**The band gap of crystals that contain cadmium: looking for a target value**

Which of 10 crystals that contain cadmium has a band gap of 2.32 eV, within 0.06 eV? To find out, the band gap was calculated for one candidate after another with mBJ in VASP 6.6.1. All structures had first been relaxed with r2SCAN, and these relaxed structures were then used for the calculations. The following table lists the known mean atomic mass of each candidate.

\begin{tabular}{lrr}
\hline
candidate & structure & mean atomic mass (u) \\
\hline
MgZnCd2Se4 & Pm & 78.8 \\
MgZn5Cd2O8 & Pm & 44.0 \\
Al3GaCd2S8 & C2 & 45.1 \\
InCdSbS & R3m & 95.3 \\
Zn4CdS5 & P3m1 & 53.4 \\
MgCd2SeS2 & Imm2 & 65.4 \\
MgZn2CdO4 & Amm2 & 41.4 \\
Cd2TeSe & P-4m2 & 107.8 \\
Zn3CdTe2Se2 & Pm & 90.2 \\
Cd2SeS & Cm & 84.0 \\
\hline
\end{tabular}

For crystals that contain cadmium, earlier results suggest that a higher mean atomic mass usually goes with a smaller band gap. This trend helped to decide which candidate to try next.

The first candidate is MgZn2CdO4, and its band gap comes out as 2.48 eV.

Since the result is too high, I moved to Al3GaCd2S8, whose mean atomic mass is higher at 45.1 u, and this gives 3.80 eV.

Al3GaCd2S8 gives a result further from the target, which goes against the rule of thumb and shows that the mean atomic mass is not all that counts. The search continues below. Since the result is too high, I moved to Cd2SeS, whose mean atomic mass is higher at 84.0 u, and this gives 2.19 eV.

Based on a straight line through the last two results, the mean atomic mass needed is about 80.9 u. The closest remaining candidate is MgZnCd2Se4 (78.8 u), giving 2.31 eV.

This lies close enough to the target of 2.32 eV, so the search ended with this crystal after four runs.